From a set of 9 crystals that contain cadmium, a crystal with an effective electron mass of 0.074 mₑ is sought, with a tolerance of 0.010 mₑ. The effective electron mass is computed for one candidate at a time using PBE in VASP.

The band gap of each candidate is known from earlier calculations and is listed below.

| candidate | structure | band gap (eV) |
|---|---|---|
| CdS | P6_3mc | 1.05 |
| Cd3TeSeS | Cc | 0.54 |
| Zn3CdTe2S2 | P-4m2 | 0.78 |
| NbAlCd2S6 | R3 | 1.05 |
| MgZn3Cd2O6 | C222 | 0.55 |
| Mg2Zn5CdSe8 | R3m | 0.96 |
| ZnCd2TeSeS | Pmm2 | 0.44 |
| Mg5CdO6 | P2/m | 2.70 |
| Cs2CdAu4S4 | Ibam | 2.10 |

Earlier results for crystals that contain cadmium show that those with a larger band gap mostly have a larger effective electron mass. This relation is used to guide the choice of candidates.

For Cs2CdAu4S4, the first crystal considered, the calculation gives 0.486 mₑ.

Since the result exceeds the target, the next candidate should have a smaller band gap. ZnCd2TeSeS, at 0.44 eV, is selected and yields 0.070 mₑ.

This crystal meets the criterion, and no further candidates need to be examined.